Using rev-vdW-DF2 in Quantum ESPRESSO, we will search for the pressure at which the density of AlB2P3 (Cmcm) comes to 2.923 g/cm³, allowing a deviation of 0.040 g/cm³. For this question, the allowed settings are 0, 2, 4 and 8 GPa. A run at any other setting is not possible.

As a first run, we take 8 GPa. This gives 3.013 g/cm³. So far the value is too high. Since pressure raises the density, the next setting should lie on the side this points to, so we try 2 GPa. It gives 2.404 g/cm³. Since the results at 2 GPa and 8 GPa fall on either side of the target, 4 GPa is a sensible next step. It gives 2.922 g/cm³. That is within the tolerance of the target, so the search is finished.